Problem: from 12 single layers, find a crystal with an electron affinity of 2.720 eV (tolerance 0.070 eV). The electron affinity is computed with PBEsol+D3 in GPAW for one candidate at a time. All calculations used structures previously relaxed with PBEsol.

The table below gives the band gap of every candidate, taken from earlier calculations.

```
candidate	band gap (eV)
CaMg2Br6	4.70
As2Te3	0.75
GeP	1.69
CaMg2Cl6	5.55
As2S3	1.94
SiP	1.76
InSbTe2Se	0.56
As2Se3	1.38
CaMg2I6	3.75
As2O3	4.14
PbP	0.67
Al4Te2SeS	1.60
```

For single layers, earlier results suggest that a larger band gap usually comes with a smaller electron affinity, so the choice follows that trend.

The first candidate is GeP. Its electron affinity comes out as 3.801 eV. Since the value exceeds the target, we turn to a crystal with a larger band gap, As2O3 (4.14 eV). Its result is 1.934 eV. The value is too low. Moving to a smaller band gap, we calculate As2S3, whose band gap is 1.94 eV, and obtain 3.838 eV. From a linear estimate, the target corresponds to a band gap of roughly 3.23 eV. We therefore calculate CaMg2I6, whose band gap of 3.75 eV is nearest to this, and obtain 2.738 eV. After four runs, CaMg2I6 is found to meet the target with 2.738 eV.